## Crystals of space group P2/m: search for a crystal with the required density

The task was to find which of 11 crystals of space group P2/m has a density of 5.391 g/cm³, within 0.500 g/cm³. The density was calculated for one candidate at a time with PBE in VASP 6.6.1.

The mean atomic mass was known for each candidate in advance:

\begin{tabular}{lr}
\hline
candidate & mean atomic mass (u) \\
\hline
Hf2TiVO8 & 49 \\
AlInCu2O4 & 42 \\
TaW2Mo & 161 \\
Ti3Al2Cu & 44 \\
W3Mo & 162 \\
NiRu & 80 \\
ZnNi2PdSb4 & 97 \\
Mg2ZnGeO4 & 31 \\
ZnGaHgAs2 & 97 \\
MnFe2Co & 56 \\
BaSiF6 & 35 \\
\hline
\end{tabular}

For crystals of space group P2/m, earlier results indicated that the density was mostly higher where the mean atomic mass was higher. The search made use of this.

W3Mo was calculated first. Its density came out at 16.718 g/cm³. Since the value exceeded the target, AlInCu2O4 was chosen for its lower mean atomic mass of 42 u. The result was 5.664 g/cm³. This crystal matched the requirement, and the search ended after two runs.